# HfTiO4 (C2/m) and biaxial strain in the (010) plane: a step-by-step search for a wanted band gap

Here we search for the biaxial strain in the (010) plane that brings the band gap of HfTiO4 (C2/m) to 4.28 eV, to within 0.01 eV. Each trial is a calculation with HSE06 in the unnamed code. The geometry of each crystal was taken from a previous relaxation, which used PBE as its method. Only 0, +1, +2 and +3 % are available as settings for the runs, and any answer must be chosen from among them.

To get started, we calculate at 0 % and obtain 4.32 eV. Since the first run sat at the edge of the available settings and its value was too high, all remaining candidates lie on one side. Of these, +2 % comes next, and it gives 4.24 eV. A straight line through the last two runs reaches the target at about +1.0 %. The nearest setting available is +1 %, and it gives 4.28 eV. That result is close enough to the target, 4.28 eV, and the search ends after three runs.